# Biaxial strain in the (001) plane and the density of Si2SnC3 (I-4m2)

The task is to find the biaxial strain in the (001) plane at which Si2SnC3 (I-4m2) has a density of 4.70 g/cm³, within 0.01 g/cm³. The runs use SCAN in VASP. The set of possible settings is fixed. It consists of -2.4, -1.2, 0, +1.2 and +2.4 %.

The search begins at 0 %, with a result of 4.85 g/cm³. Because stretching a crystal usually lowers its density and the current value is too high, the next setting to try is +2.4 %. This yields 4.71 g/cm³. The target was 4.70 g/cm³. This result is within the tolerance, so the search ends.